Which thickness of a film with (100) faces gives the wanted minimum direct gap for Cs2TiIBrCl4 (I4mm)

The minimum direct gap of Cs2TiIBrCl4 (I4mm) should come to 1.87 eV, within 0.02 eV. The question is which thickness of a film with (100) faces achieves this. Runs with r2SCAN in the unnamed code are used to find out. The structures used here come from an earlier relaxation with LDA. The search is limited to 3.7, 7.4, 11.1 and 14.8 Å. Runs cannot be made at any other setting.

First run: at 14.8 Å, the value is 1.61 eV. Run one sat at the edge of the available settings. It came out too low. The remaining candidates all lie on one side. Next is 11.1 Å. Its value is 1.67 eV. The last step went the right way. It did not go far enough. The next run is at 7.4 Å. It gives 1.88 eV. This is within the tolerance. The search ends.